Here we look for a pressure that brings the density of LiBr (wurtzite) to 3.43 g/cm³. The tolerance is 0.02 g/cm³. The runs use PBEsol in VASP. Only a fixed set of settings can be run: 0, 1.5, 3 and 4.5 GPa.

The first try is at 0 GPa, and it gives 2.94 g/cm³.

The last value was too low. Since pressure raises the density, the right move is toward 1.5 GPa. The result there is 3.13 g/cm³.

The linear estimate from the last two runs is about 3.9 GPa. The nearest setting is 4.5 GPa. There we get 3.43 g/cm³.

Good, that is within the tolerance. No more runs are needed.